Which biaxial strain in the (001) plane gives KGdCr2O6 (P4/mmm) a mean nearest-neighbour distance of 2.031 Å, within 0.001 Å? To find out, we calculate the mean nearest-neighbour distance with PBE in VASP at several settings. Only the settings -4.5, -3, -1.5 and 0 % are open to calculation, and no values in between can be tried.

Starting at 0 %, we find 2.045 Å. So far the value is too high. Physics gives a clear hint here: stretching a crystal usually moves its atoms apart. Following that hint, we move to -3 % and obtain 2.032 Å. That is close enough to the target of 2.031 Å, so we stop.